Using PET-OMat-S in UPET 0.3.1, we compute the Debye temperature of 9 crystals that contain scandium one by one until a candidate reaches 323.34 K within 20.00 K. The following table collects the mean nearest-neighbour distance of each candidate as obtained in earlier calculations.

| candidate | mean nearest-neighbour distance (Å) |
|---|---|
| Sc5ZrGaTe2 (Amm2) | 2.8870 |
| Sc4AsP3 (Pm-3m) | 2.6819 |
| Li6ScPb (R-3m) | 2.7968 |
| ScZrN2 (Pmmn) | 2.2698 |
| ScAl2GaN4 (P3m1) | 1.9466 |
| Sc2SiPb (Pmn2_1) | 2.7772 |
| La2ScTiO6 (Pm) | 2.0622 |
| ScAs (rock salt) | 2.7456 |
| Y6ScInN8 (R-3m) | 2.4057 |

The choice of candidates follows a trend seen in earlier results for crystals that contain scandium. In these, a larger mean nearest-neighbour distance usually comes with a lower Debye temperature.

Our first calculation, for La2ScTiO6, gives 389.33 K. Since the result is too high, the next candidate has a larger mean nearest-neighbour distance. ScZrN2 (2.2698 Å) gives 740.76 K. Against expectation, the result for ScZrN2 is further from the target, so the mean nearest-neighbour distance gives only partial guidance. We keep searching. A larger mean nearest-neighbour distance should lower the result, so we calculate Sc5ZrGaTe2, with 2.8870 Å, and find 322.22 K. This makes it the crystal sought, and the search stops here.